At which biaxial strain in the (0001) plane does the mean nearest-neighbour distance of Li2AgAuSn2 (P-6m2) reach 2.811 Å, within 0.002 Å? This is determined here through PET-OMAD-S calculations in UPET. Only the settings -2, -1, 0, +1 and +2 % are accessible to the calculations.

The first run, at 0 %, gives 2.797 Å. At this stage the result is too low. It is known that stretching a crystal usually moves its atoms apart. The search therefore moves to +1 %, where the value is 2.810 Å. This lies within the tolerance, and the search ends here.